This search looks for the biaxial strain in the (0001) plane that gives InSe (P-6m2) an in-plane stress of 1.969 GPa, allowing 0.200 GPa. All runs are done in VASP 6.6.1 with PBE+D3(BJ). The settings at which a run can be performed are -3, -1.5, +1.5 and +3 %, and no intermediate values are available.

At +1.5 %, the first calculation yields 0.994 GPa. With the result too low, the search turns to the side indicated by physics: more stretching needs more tensile stress. Accordingly, +3 % is run next and returns 1.881 GPa. The result matches 1.969 GPa within the tolerance. The search ends here.